Which biaxial strain in the (10-10) plane gives Ga3AlN4 (P3m1) a density of 5.245 g/cm³, within 0.006 g/cm³? Runs with PET-OMat-S in UPET are carried out until this is settled. Only the settings -0.5, 0, +0.5 and +1 % can be used in the calculations.

The first run, at 0 %, gives 5.288 g/cm³. It is known that stretching a crystal usually lowers its density. With the present value too high, the search therefore continues with +1 %, and the result is 5.210 g/cm³.

According to a straight line through the last two points, the target lies at roughly +0.55 %. At +0.5 %, the nearest available setting, the value is 5.249 g/cm³. Since this is within the tolerance, the search is complete.